At what biaxial strain in its plane does the effective electron mass of WMoO6 (single layer) come to 0.71 mₑ within 0.01 mₑ? I determined this with LDA calculations in GPAW. The geometries come from an earlier relaxation with HSE06. The available runs cover -0.8, 0, +0.8 and +1.6 % and nothing in between.

The run at +0.8 % comes out at 0.63 mₑ. That is too low, and one run does not tell me which way to go, so I try -0.8 % next. It gives 0.51 mₑ. From a straight line through the last two runs I expect the target near +1.87 %, so I go to +1.6 %, the closest available. The result is 0.71 mₑ. That is within the tolerance, so I ended the search here after three runs.